For NiSe (single layer), the question is which biaxial strain in its plane gives a film height of 2.528 Å within 0.010 Å. Each run is a PBEsol calculation in GPAW. Calculations are available only at 0, +1, +2 and +4 %.

First run: 0 %, giving 2.635 Å. A value above the target at the end of the range leaves only one direction open. The run with +1 % comes next and gives 2.575 Å. A straight line through the last two runs reaches the target at about +1.8 %. The nearest available setting, +2 %, gives 2.523 Å. This value is close enough to 2.528 Å, so no further runs are needed. Total: three runs.